Finding the biaxial strain in the (0001) plane at which VN (NiAs type) reaches a target maximum zone-centre phonon frequency without LO shift

The aim is to find the biaxial strain in the (0001) plane at which VN (NiAs type) has a maximum zone-centre phonon frequency without LO shift of 719.69 cm⁻¹, to within 0.70 cm⁻¹. The runs use PBEsol in VASP. Only a fixed set of settings can be run here: -1, -0.5, 0, +0.5 and +1 %.

We start at -0.5 % and get 723.44 cm⁻¹. The value is above the target. To see which way the setting acts, we try +0.5 % and get 716.72 cm⁻¹. A linear estimate from the last two points puts the target near +0.06 %. We run the closest available setting, 0 %, and get 719.88 cm⁻¹. That is within the tolerance, so the search stops here.